**Setting biaxial strain in the (100) plane to reach a chosen effective hole mass in ZrGeO4 (Pmn2_1)**

For ZrGeO4 (Pmn2_1), the question is which biaxial strain in the (100) plane yields an effective hole mass of 2.028 mₑ, within 0.010 mₑ. The answer is sought through r2SCAN calculations performed with GPAW. The runs were restricted to -1.5, 0, +1.5 and +3 %, and no other settings can be evaluated.

Starting at 0 %, the value obtained is 1.819 mₑ.
Since the value is too low and the direction is not yet known, +1.5 % is tried next. The result is 1.903 mₑ.
On a linear estimate from the last two runs, about +3.7 % is required. The run at +3 %, closest to this, gives 2.022 mₑ.
This meets the target within the tolerance. The search concludes after three runs.